For Cd3Te2Se (C222), the biaxial strain in the (100) plane is varied until the mean nearest-neighbour distance is within 0.002 Å of 2.785 Å. All runs use PBE in GPAW 26.7.0. The data set contains runs at -4.5, -3, -1.5 and 0 % and at no other settings.

The first run, at 0 %, gives 2.802 Å. The current value is too high. Since stretching a crystal usually moves its atoms apart, the next setting is -3 %, which gives 2.768 Å. From the last two points, a straight line predicts the target at about -1.5 %. Running at -1.5 %, the nearest available value, gives 2.784 Å. This value meets the target within the tolerance, and the search is finished after three runs.